To find a crystal among 10 crystals of space group Pm with a band gap of 0.929 eV to within 0.100 eV, sequential PBE calculations were carried out in Quantum ESPRESSO 7.5. Values of the formation energy from earlier calculations were available for all candidates and are given below.

```
candidate    formation energy (eV/atom)
Co2Pd2Si3Ge                     -0.4106
MnCoTe2S2                       -0.2276
Sr2Al3InS8                      -1.3615
BaZn4Pb7S12                     -0.7149
AlGa3In2N6                      -0.3521
MgZnCdHgSe4                     -0.6786
AlGa5As3P3                      -0.4078
Al2GaBSb4                        0.0783
ZrHf2Pb3O9                      -2.5268
Hg5PbS6                         -0.1761
```

Among crystals of space group Pm, a higher formation energy had mostly gone with a smaller band gap in earlier results, and this was used to select the next candidate.

The first candidate was BaZn4Pb7S12, with a calculated band gap of 1.390 eV. Since the value exceeded the target, the next candidate was chosen with a higher formation energy. The calculation for AlGa5As3P3 (-0.4078 eV/atom) yielded 0.955 eV. The result met the target of 0.929 eV within the tolerance, and this crystal was taken as the one sought.